Finding the strain along [010] under uniaxial stress at which VPt (Pmma) reaches a target volume per atom

Calculations with r2SCAN in the unnamed code were used to determine the strain along [010] under uniaxial stress at which VPt (Pmma) attains a volume per atom of 14.14 Å³, within 0.01 Å³. Within this study, runs can be made at -1.6, -0.8, 0, +0.8 and +1.6 % and at no other setting.

The first run, at 0 %, gives 14.02 Å³. At this stage the result was too low. It is known that stretching a crystal usually gives it more volume, so +0.8 % was chosen next, giving 14.08 Å³. From a straight line through the two most recent points, the target lies at roughly +1.60 %. At +1.6 %, the closest setting available, we obtain 14.14 Å³. No further settings were tried, as this value falls within the tolerance. The search thus required three runs.